Finding a crystal with a chosen minimum direct gap among crystals that contain tin

The question is which of 12 crystals that contain tin reaches a minimum direct gap of 3.324 eV, to within 0.100 eV. Each candidate is calculated in turn using r2SCANh in VASP 6.6.1. The calculations used crystal structures that had been relaxed beforehand with PBE. For every candidate, the mean atomic mass is known beforehand, as shown below.

| candidate | structure | mean atomic mass (u) |
|---|---|---|
| TiSnPb2O6 | P4/mmm | 67.70 |
| Cs2SnI5Cl | I4mm | 117.16 |
| GeSnO3 | Amm2 | 47.87 |
| SrSc2SnO6 | R32 | 39.22 |
| SnSiO4 | P-42_1m | 35.13 |
| ZnSnAs2 | I-42d | 83.48 |
| CeCuSnH | P-3m1 | 80.85 |
| Sr2TiSnO6 | I4/m | 43.78 |
| Rb2SrSnBr6 | P2_1/c | 85.67 |
| SnSiO4 | P6_3 | 35.13 |
| MgSn2Se2S | P-3m1 | 75.29 |
| HfSn3O8 | C2/m | 55.22 |

For crystals that contain tin, earlier results show that a higher mean atomic mass mostly goes with a smaller minimum direct gap, and the choice of candidates followed this trend. We start with Cs2SnI5Cl, which gives a minimum direct gap of 1.209 eV. This is too low, so a crystal with a lower mean atomic mass is next: CeCuSnH, whose mean atomic mass is 80.85 u. It gives 0.612 eV. Contrary to the rule of thumb, the result for CeCuSnH is further from the target. This means the mean atomic mass is not all that counts, and another candidate is needed. Since the value is too low, the next candidate is SnSiO4 (P-42_1m), with a lower mean atomic mass of 35.13 u. Its result is 3.382 eV. The search stopped here, since this crystal gives the required value within the tolerance.